Which of 12 crystals of three elements has an effective electron mass of 0.450 mₑ, within 0.030 mₑ? Calculations with r2SCAN in GPAW 26.7.0, one candidate at a time, can find out.

Each candidate's minimum direct gap has been calculated before, and the values are listed below.

```
candidate,structure,minimum direct gap (eV)
GeClF,P4/nmm,3.250
ZnCd3Se4,Pm,1.143
Li2GeN2,I4/mmm,2.463
ScAgS2,P3m1,2.282
Mg4CBr4,I4/mmm,1.511
GeSnC2,Cm,2.225
ZnPbS2,P3m1,1.817
YNbO4,Cmmm,2.904
GaInO3,R32,2.506
SrGa2Se4,Cccm,2.337
Si5Ge7P16,P1,0.526
In4As3P,I-42m,0.329
```

Guided by earlier results for crystals of three elements, the search relies on the finding that those with a larger minimum direct gap mostly show a larger effective electron mass.

The search starts with In4As3P, which gives 0.023 mₑ.

To bring the value up, a crystal with a larger minimum direct gap is chosen: ZnPbS2, at 1.817 eV. It gives 0.468 mₑ.

This crystal fits, and the search ends here.